The aim is a band gap of 4.30 eV for Mg2Zn2SeS3 (P3m1), within 0.02 eV, and the setting to vary is the thickness of a film with (11-20) faces. Each run is a PBE0@PBE calculation in GPAW. I should add that the structures themselves were relaxed earlier with PBEsol, not with the method used for these values. My calculations are limited to the following settings: 3.9, 5.9, 7.9 and 9.8 Å.

At 5.9 Å I obtain 4.48 eV. The value is too high. With only one run I cannot yet tell in which direction to move, so I make a second run at 3.9 Å, which gives 4.72 eV. The direction was wrong, so I turn round and go to 7.9 Å. This gives 4.46 eV. The value moved towards the target without reaching it, so I go further, to 9.8 Å. It gives 4.30 eV. This is near enough to 4.30 eV, and the search is finished.